Search over biaxial strain in the (010) plane for a wanted strain normal to the plane of Ti2TaNbSi4 (Pmmm)

Calculations with PBE in SIESTA 5.4.2 were used to find the biaxial strain in the (010) plane at which Ti2TaNbSi4 (Pmmm) has a strain normal to the plane of 0.74 %, within 0.10 %. Calculations are restricted to the settings -1.6, -0.8, +0.8 and +1.6 %, and no others can be run.

A first run was made at −1.6 % and gave 1.35 %. So far the value is too high. The next setting, −0.8 %, was picked on the side indicated by the fact that a crystal that is stretched in a plane usually gets thinner across it, and it gave 0.68 %. This agrees with the target of 0.74 % within the tolerance. In total, two runs were made. Exactly 0.74 % would be obtained at about −0.872 %, as estimated by interpolation between the runs.